Target: a Young's modulus of 200.7 GPa, within 7.0 GPa. Candidates: 11 crystals of space group Pmn2_1. Each is calculated in turn with PBEsol in GPAW 26.7.0.

Formation energy for each candidate, from earlier calculations:

```
candidate  formation energy (eV/atom)
OsTeSe                        -0.1505
RuTeSe                        -0.4027
LiBiPCl                       -0.8100
AlInSe2                       -0.5417
Ga2SbAs                       -0.2016
K2Na2AsCl                     -0.8303
AlInS2                        -0.6980
CuBiPCl                       -0.2293
GaInSeS                       -0.5100
RuSbAs                        -0.3175
AlCuTe2                       -0.2384
```

For crystals of space group Pmn2_1, formation energy and Young's modulus mostly rise together: a higher formation energy, a higher Young's modulus. This guides which candidate comes next. LiBiPCl is calculated first. It gives 46.7 GPa. The result is below the target. RuSbAs has a higher formation energy (-0.3175 eV/atom) and is tried next. It gives 234.8 GPa. A straight line through the last two points meets the target near a formation energy of -0.4068 eV/atom. Among those left, RuTeSe is nearest with -0.4027 eV/atom. Its result is 197.5 GPa. With 197.5 GPa, RuTeSe is close enough to 200.7 GPa. The search ends after three runs.